Our aim is a volume per atom of 9.70 Å³ for SnPbB12 (P4/mmm), within 0.04 Å³, by choosing the pressure. We find the right setting through MACE-MPA-0 calculations done with MACE 0.3.16. Only the following settings can be computed: 0, 3, 6 and 12 GPa.

Our starting point is 0 GPa. There the result is 10.43 Å³. The result is too high. Physics helps with the next choice here: pressure lowers the volume per atom. Following this, we move to 3 GPa, which gives 10.24 Å³.

If we draw a straight line through the last two results, it meets the target near 11.5 GPa. We therefore run at 12 GPa, the closest available setting, and obtain 9.72 Å³. Since this falls within the tolerance, the search ends after three runs.

All runs described above are summarised in the next table, in the order in which they were made.

| pressure (GPa) | volume per atom (Å³) |
|---|---|
| 0 | 10.43 |
| 3 | 10.24 |
| 12 | 9.72 |